Among 8 crystals of space group Pmm2 that contain arsenic, we look for a crystal whose bulk modulus equals 56.9 GPa within 0.5 GPa. Each candidate is calculated in turn with LDA in VASP. For each candidate, the formation energy is known from earlier calculations and appears in the table below.

| candidate | formation energy (eV/atom) |
|---|---|
| AlGaIn2As4 | -0.2806 |
| AlGaIn2SbAs3 | -0.2275 |
| AlGa3SbAs3 | -0.2608 |
| AlGaIn2Sb3As | -0.1161 |
| In6Sb2As3P | -0.1378 |
| AlTlAsP | -0.1551 |
| AlGaIn2Sb2As2 | -0.1608 |
| Al6Sb2As3P | -0.3444 |

We rely on earlier results for crystals of space group Pmm2 that contain arsenic, in which a higher formation energy mostly accompanies a lower bulk modulus, to select among the candidates.

1. A first calculation for AlGaIn2SbAs3 gives 62.2 GPa.
2. Since the result is too high, the next candidate has a higher formation energy. For AlGaIn2Sb2As2 (-0.1608 eV/atom), we obtain 56.9 GPa.

This crystal therefore matches the target of 56.9 GPa, and the search stops after two runs.